### Dependence of the minimum optical phonon frequency of MgNi2O3 (P-3m1) on biaxial strain in the (0001) plane

For MgNi2O3 (P-3m1), the biaxial strain in the (0001) plane was sought at which the minimum optical phonon frequency equalled 153 cm⁻¹ to within 1 cm⁻¹. The minimum optical phonon frequency was calculated with rigid-ion Morse using LAMMPS 22 Jul 2025. Runs were possible only at the following settings: -3, -2, -1 and 0 %.

The initial setting was 0 %, for which 149 cm⁻¹ was obtained. Since the first run already lay at an end of the range and fell below the target, the remaining choices lay on a single side. The search moved to -1 %, where the result was 153 cm⁻¹. This met the target of 153 cm⁻¹ within the tolerance, and no further runs were made.